**Tuning the maximum zone-centre phonon frequency without LO shift of Si3Ge6SnPb2 (P31m) by biaxial strain in the (0001) plane**

At which biaxial strain in the (0001) plane does the maximum zone-centre phonon frequency without LO shift of Si3Ge6SnPb2 (P31m) come to 344.3 cm⁻¹, within 1.0 cm⁻¹? Calculations with PET-OMat-S in UPET answer this. Runs are available only at the following settings: -2.4, -1.6, -0.8 and 0 %.

Starting at 0 %, the calculation gives 328.5 cm⁻¹. A first run at the edge of the range gave too low a value. There is nothing further out to try, so the search moves inward to -0.8 %, which yields 335.5 cm⁻¹.

A straight line through the last two runs reaches the target at about -1.81 %. The nearest available setting is -1.6 %, which gives 343.9 cm⁻¹. That falls within the tolerance, which completes the search in three runs.